Using WC in SIESTA, the formation energy is calculated candidate by candidate until one of the 11 crystals that contain magnesium comes within 0.08 eV/atom of -0.35 eV/atom. Each candidate's volume per atom comes from earlier calculations and is shown in the following table.

| candidate | structure | volume per atom (Å³) |
|---|---|---|
| Mg7Te5SeS | Cm | 30.79 |
| MgAlSi | P4/nmm | 18.07 |
| MgCd2Se2S | P3m1 | 20.82 |
| MgZn3O4 | Amm2 | 12.35 |
| MgZnO2 | Cm | 11.98 |
| Li2Mg2CS | P4mm | 16.11 |
| MgSiAs2 | I-42d | 23.80 |
| Sr2MgB2O6 | C2/m | 11.27 |
| Mg4In8Sb3As | Cm | 25.50 |
| MgZn2Cd3O6 | P3m1 | 13.84 |
| MgZn2CdTe3Se | Pm | 29.73 |

The choice of candidates follows a pattern seen in earlier results for crystals that contain magnesium: a larger volume per atom mostly comes with a higher formation energy. First in line is Mg4In8Sb3As, with a formation energy of -0.09 eV/atom. The result exceeds the target. Moving to a smaller volume per atom, the next candidate is MgSiAs2 (23.80 Å³), which gives -0.31 eV/atom. This crystal is the one that was looked for, found after two runs.